We want to know at which share of Si replaced by Ge the density of VCo2Si2 (I4/mmm) reaches 7.53 g/cm³, within 0.07 g/cm³. We answer this with r2SCAN calculations in the unnamed plane-wave code. Runs are available at 0, 25, 50, 75 and 100 % and at no other settings.

The first run, at 50 %, gives 6.79 g/cm³. The result is lower than wanted. Which way to move is not yet known from one run, so the next calculation is at 25 %. It gives 6.38 g/cm³. Drawing a straight line through the last two points puts the target near 95 %. We run the closest available setting, 100 %, and obtain 7.54 g/cm³. This is within the tolerance, so the search is complete.